## Finding a target lattice parameter b for Pb3SeO6 (Cmcm) by varying the pressure

At which pressure does the lattice parameter b of Pb3SeO6 (Cmcm) reach 11.40 Å, within 0.08 Å? We answer this with calculations using rVV10 in the unnamed plane-wave code. Runs are available at 0, 1.5, 3 and 6 GPa and at no other settings.

The first run, at 0 GPa, gives 12.24 Å. Our current value is too high. Because pressure usually shortens the lattice parameters, the next run uses 3 GPa, and the result is 11.65 Å. The last step went the right way but not far enough, so we go further, to 6 GPa. This gives 11.24 Å. None of the available settings gives a result within the tolerance. The target of 11.40 Å falls between the results for 3 GPa and 6 GPa, which are neighbours. The closest is 6 GPa, with 11.24 Å. Linear interpolation between the two results suggests the target would be met at about 4.8 GPa.